The task is to find the biaxial strain in the (0001) plane at which LaPd2 (P6/mmm) has a density of states near the Fermi level of 0.64 states/eV per atom. A deviation of 0.01 states/eV per atom is allowed. Each run uses PBEsol in FLEUR MaX-R8.1. Only a fixed set of settings is available. These are -2, -1, 0, +1 and +2 %.

The first setting tried is 0 %. It yields 0.61 states/eV per atom.

We are below the target. With one run, the trend is unknown. The next run is at +1 % and gives 0.59 states/eV per atom.

The direction was wrong. We switch to the other side with -1 %. This gives 0.64 states/eV per atom.

The target of 0.64 states/eV per atom is met at -1 %, with 0.64 states/eV per atom. In total we made three runs.